## What biaxial strain in the (001) plane gives VCuTeO (P4/nmm) the density of states near the Fermi level we are after

Calculations with PBE, run in GPAW, are used to find the biaxial strain in the (001) plane that brings the density of states near the Fermi level of VCuTeO (P4/nmm) to 0.462 states/eV per atom, allowing 0.004 states/eV per atom either way. Each structure had first been relaxed with PBEsol, a separate method from that used for the calculations themselves. The calculations can only be run at a fixed set of settings, however: -1, -0.5, 0, +0.5 and +1 %.

We begin at -0.5 %, which yields 0.442 states/eV per atom. Too low, then. Since one result says nothing about the direction of change, a further run follows at -1 %, producing 0.425 states/eV per atom. A straight line through the last two runs reaches the target at about +0.09 %. The nearest available setting is 0 %, which gives 0.462 states/eV per atom. That is within the tolerance, so the search stops here.